## Finding the share of P replaced by Sb that gives LiZnP (half-Heusler) a target shear modulus

To find the share of P replaced by Sb at which LiZnP (half-Heusler) has a shear modulus of 39.4 GPa (within 1.0 GPa), I ran a series of PET-MAD-S 1.6 calculations in UPET. No settings other than 0, 25, 50, 75 and 100 % can be used for the runs.

At 75 %, the calculation gives 34.4 GPa. That is too low, and a single run does not show which way to go, so the next run was at 50 %. It gave 40.0 GPa. That is close enough to the target of 39.4 GPa, and the search concludes after two runs. If one interpolates between the runs, a value of exactly 39.4 GPa corresponds to about 52.7 %.